Picking a crystal by its density of states near the Fermi level from crystals of space group Immm that contain silicon

The goal is a density of states near the Fermi level of 0.286 states/eV per atom, to within 0.010 states/eV per atom, among 8 crystals of space group Immm that contain silicon. Candidates are calculated one after another with PBEsol in CP2K 2026.2. Relaxation of the structures had been done earlier, with r2SCAN.

The mean atomic mass of each candidate, known beforehand, is listed below.

```
candidate	mean atomic mass (u)
Ba3Al2Si2	74.59
Nb2CoSi2	60.18
Ca3Al2Si2	32.91
Nb2CuSi2	61.11
Nb2PtSi2	87.41
Nb2NiSi2	60.14
Sr3Al2Si2	53.28
Ta2SiGe	115.65
```

Earlier results for crystals of space group Immm that contain silicon show that those with a higher mean atomic mass mostly have a higher density of states near the Fermi level. This guides the choice of candidates.

The first candidate is Ta2SiGe, with a density of states near the Fermi level of 0.451 states/eV per atom.

Too high, so next comes a crystal with a lower mean atomic mass: Ba3Al2Si2, at 74.59 u. It gives 0.535 states/eV per atom.

With Ba3Al2Si2 the result moved the wrong way, which shows that the mean atomic mass does not account for everything. Since that is too high, Sr3Al2Si2, with a lower mean atomic mass of 53.28 u, is next. Result: 0.305 states/eV per atom.

The result is above the target. We move to a lower mean atomic mass and take Ca3Al2Si2 (32.91 u), which gives 0.285 states/eV per atom.

This crystal is the one sought, and the search ends here.